Using GPAW 26.7.0 with PBE+D3(BJ), we search for the share of Se replaced by S at which the lattice parameter c of Se (P3_121) comes to 4.43 Å within 0.04 Å. Runs can be carried out at 0, 33.3, 66.7, 75 and 100 % but not in between or beyond these settings.

The search begins at 66.7 %, with a result of 4.68 Å. Since the result is too high and the direction is not yet known, a second run at 100 % is needed. It yields 4.43 Å. The result falls within the tolerance, which completes the search in two runs.